### Tuning the volume per atom of LiAgSe (P4/nmm) by biaxial strain in the (001) plane

To determine the biaxial strain in the (001) plane that gives LiAgSe (P4/nmm) a volume per atom of 17.85 Å³ (within 0.04 Å³), I performed calculations with revTPSS in VASP. Calculations are available only at the following settings: -2, -1, 0, +1 and +2 %.

At 0 %, the starting point, the result is 17.50 Å³.

It is known that stretching a crystal usually gives it more volume. With the current value too low, this points me towards +2 %, where the result is 17.86 Å³.

The result falls within the tolerance, and two runs were enough to reach it.